Worked exercise: finding the biaxial strain in the (001) plane that gives La3Ni4Si4 (Immm) a chosen mean nearest-neighbour distance

Our target is a mean nearest-neighbour distance of 2.571 Å for La3Ni4Si4 (Immm), with a tolerance of 0.001 Å. The quantity to vary is the biaxial strain in the (001) plane. Calculations are done with PET-MAD-S 1.6 in UPET. Only the settings -1, -0.5, 0, +0.5 and +1 % are available for the calculations.

The first run is at 0 %. It gives 2.565 Å. We have a value that is too low. It is known that stretching a crystal usually moves its atoms apart. That points the search toward +0.5 %. With +0.5 % we obtain 2.568 Å. From the last two points, a straight line predicts the target at roughly +1.00 %. We choose +1 %, which is closest. The result is 2.571 Å. The tolerance is met. The search took three runs.

The table that follows repeats each run described above. The runs are given in the order in which they were made.

| strain (%) | mean nearest-neighbour distance (Å) |
|---|---|
| 0 | 2.565 |
| 0.5 | 2.568 |
| 1 | 2.571 |